### Al3Ga2InAs6 (Cm): finding the share of As replaced by P that gives a chosen band gap

I looked for the share of As replaced by P at which Al3Ga2InAs6 (Cm) has a band gap of 1.219 eV, allowing 0.030 eV either way, and used PBEsol in VASP for every run. The available settings are 0, 16.7, 66.7, 83.3 and 100 %. No runs are possible between or beyond these values.

My first run was at 16.7 %. It gave 0.765 eV. The result lies below the target, but one run says nothing about the direction, so I added a run at 83.3 %. That gave 1.344 eV. The last two runs put the target at about 69 % on a straight line. At 66.7 %, the nearest available setting, I got 1.200 eV. Since this lies within the tolerance, no further runs were needed. The search took three runs in total.